The task is to locate the biaxial strain in the (001) plane for which the mean nearest-neighbour distance of SrHf2PbO6 (Pmm2) equals 2.12 Å, with a tolerance of 0.01 Å. All runs use PBE in VASP. Calculations are available only at -3, -1.5, 0, +1.5 and +3 %, so the question can be answered only for these settings.

At +1.5 %, the initial calculation yields 2.18 Å. It is known that stretching a crystal usually moves its atoms apart. With the current value too high, the search therefore continues at −1.5 %, where the result is 2.15 Å.

According to a linear estimate from the last two runs, the target lies at about −4.5 %. A run at the nearest available setting, −3 %, gives 2.12 Å. This lies within the tolerance, and the search ends.